**Search among crystals of space group Pm by band gap**

Using VASP and LDA, the band gap of 10 crystals of space group Pm is calculated one candidate at a time until a value of 0.43 eV within 0.10 eV is found. Listed below is the mean nearest-neighbour distance of every candidate, as known from earlier calculations.

```
candidate     mean nearest-neighbour distance (Å)
AlGaAsP                                     2.367
CoPd3Si3Ge                                  2.355
CuAg5Sn2                                    2.815
HfSi4GeN8                                   1.755
BaCaHf2O6                                   2.137
Zn2AlGa2InO8                                1.923
MgCd2HgTe4                                  2.773
BaCaSn2O6                                   2.139
Ga3AlN4                                     1.904
YSc6AlN8                                    2.166
```

Among crystals of space group Pm, a larger mean nearest-neighbour distance has mostly gone with a smaller band gap in earlier results. The choice of candidate is guided by this. The band gap of HfSi4GeN8, taken first, comes out as 2.88 eV. As the last value lies above the target, AlGaAsP, with a larger mean nearest-neighbour distance of 2.367 Å, follows. It yields 1.24 eV. A linear estimate from the last two results places the target at a mean nearest-neighbour distance near 2.669 Å. The closest remaining candidate is MgCd2HgTe4, at 2.773 Å, which yields 0.48 eV. The crystal sought is thereby found, and no further candidates are examined.